The aim is to find the biaxial strain in the (111) plane at which the mean nearest-neighbour distance of Cr2CoO4 (spinel) reaches 1.952 Å, within 0.001 Å. This is determined by calculations with r2SCAN in VASP. Calculations are available only at the following settings: -2.25, -1.5, -0.75 and 0 %.

At 0 %, the first run yields 1.974 Å. It is known that stretching a crystal usually moves its atoms apart. As the value was too high, the search moved to -1.5 %, and the result was 1.959 Å. The linear estimate from the last two runs is about -2.20 %. The run is made at -2.25 %, the nearest available setting, and gives 1.952 Å. The deviation from the target is within the tolerance. The search therefore ends.